# Search among point defects in crystals that contain sulfur for a wanted change in volume per atom

The question was which of 13 point defects in crystals that contain sulfur would give a change in volume per atom of 6.056 %, with a tolerance of 0.100 %. Candidates were calculated one after the other with MACE-MPA-0+D3(BJ) in MACE. The table below gives the distance to the site's neighbours for each candidate, taken from calculations made earlier.

```
candidate,crystal structure,defect,mean distance to neighbours (Å)
Sn2SeS3,P3m1,"Cl-doped, cell of 24 atoms",2.76
WS2,P6_3/mmc,"Ba-doped, cell of 24 atoms",2.80
Hg5Te2Se2S,Cm,"Al-doped, cell of 30 atoms",2.49
Ga4Te2SeS,P3m1,6.25% Sn,2.72
Na2S,Pnma,"Cd-doped, cell of 24 atoms",2.73
GaInSeS,P3m1,"Cl-doped, cell of 32 atoms",2.69
MoSeS,P-3m1,"12.5% N, −3% biaxial strain in the (0001) plane",2.00
Al4Te2SeS,P3m1,"Zn-doped, cell of 32 atoms",2.51
ZrSn2SeS5,P3m1,5% As,2.67
PtS2,CdI2 type,"P-doped, −0.8% biaxial strain in the (0001) plane, cell of 27 atoms",2.37
PtSnSe2S2,P3m1,"Sb-doped, cell of 24 atoms",2.65
In2SeS,P-6m2,"Cd-doped, cell of 32 atoms",2.69
ZrTiS4,P-3m1,"P-doped, cell of 24 atoms",2.58
```

Among point defects in crystals that contain sulfur, earlier results indicated that the change in volume per atom was mostly larger where the distance to the site's neighbours was larger. The search was guided by this. First, MoSeS with 12.5% N was calculated, giving a change in volume per atom of -0.160 %. With the result too low, we chose Cl-doped GaInSeS, whose distance to the site's neighbours of 2.69 Å was larger. Its calculation gave -0.194 %. With Cl-doped GaInSeS, the result moved away from the target although the rule of thumb suggested otherwise, so the distance to the site's neighbours was not the only factor at work. The search continued. Since the value was too low, the next candidate had a larger distance to the site's neighbours. This was Ba-doped WS2, with a distance to the site's neighbours of 2.80 Å, and it gave 6.004 %. With this result close enough to 6.056 %, the search among the crystals was complete.